For Hg6TeSe2S3 (single layer), the biaxial strain in its plane is to be found at which the minimum direct gap comes to 0.66 eV, with a tolerance of 0.01 eV. The runs are done with r2SCAN in VASP. No settings other than 0, +0.8, +1.6 and +2.4 % are accessible for the runs.

At +0.8 %, a value of 0.58 eV is found in the first run. This is too low, and with one run it is not yet known which way to go. A second run is made at +2.4 %, giving 0.66 eV. The target of 0.66 eV is reached within the tolerance. No further settings were tried.